For La4TiAs4C (P-6m2), we seek the pressure at which the mean nearest-neighbour distance equals 2.47 Å within 0.01 Å, using PET-OMat-S calculations in UPET. For reference, the available settings are 0, 2, 4 and 6 GPa, and no others.

A first run is made at 0 GPa. The result is 2.51 Å.

It is known that pressure usually brings the atoms closer together. With the current value too high, the next setting to try is 4 GPa, which yields 2.47 Å.

The value is now close enough to 2.47 Å, and the search ends after two runs.